We want the strain along [110] under uniaxial stress at which the mean nearest-neighbour distance of Fe3Ni3Pt2 (P4mm) reaches 2.56 Å, within 0.01 Å. MACE-MPA-0 calculations in MACE 0.3.16 answer this. The runs exist for -4.5, -3, -1.5 and 0 %, and for no other settings.

The search starts at 0 %, with a result of 2.58 Å.

Our current result is too high. Because stretching a crystal usually moves its atoms apart, we choose -1.5 % next. That run gives 2.56 Å. The result is within the tolerance, so no further run is needed.